For Al2In3P5 (R3m), the question is which biaxial strain in the (11-20) plane gives a mean nearest-neighbour distance of 2.457 Å within 0.002 Å. It is answered with GFN1-xTB calculations, run in tblite. Only the settings -3, -2, -1 and 0 % are available for runs.

A first run is made at −1 %. It gives 2.470 Å. It is known that stretching a crystal usually moves its atoms apart. As the value obtained so far is too high, the search moves to −2 %, and the result there is 2.458 Å. This is within the tolerance of the target, so the search ends after two runs.